The aim is to find the pressure at which the lattice parameter a of NaLiSn4Cl10 (I422) reaches 7.496 Å, within 0.020 Å. Calculations with r2SCAN in VASP are used to answer this. Calculations are available only at the settings 0, 2, 4 and 6 GPa.

At 0 GPa, the first calculation yields 7.892 Å.

It is established that pressure usually shortens the lattice parameters. Since the value so far is too high, the search moved to 4 GPa, where the calculation gave 7.504 Å.

Since this value is within the tolerance of the target value, no further runs are needed.